The question addressed is at which shear strain between [1-100] and [0001] the minimum direct gap of AlSb (wurtzite) comes to 1.620 eV, within 0.005 eV. It is answered with G0W0@PBE calculations in VASP. The geometries used here were obtained from an earlier relaxation with PBEsol. Runs are restricted to 0, +1.5, +3 and +4.5 %.

The first run, at 0 %, gives 1.638 eV.

The first run was made at one end of the available settings, and its value was too high. Only settings on one side remain, so +3 % was run next. It gave 1.579 eV.

By linear estimate, the target should be reached at about +0.9 %. The next run is therefore made at +1.5 %, which gives 1.618 eV.

The target of 1.620 eV is thereby met within the tolerance. No further runs are needed.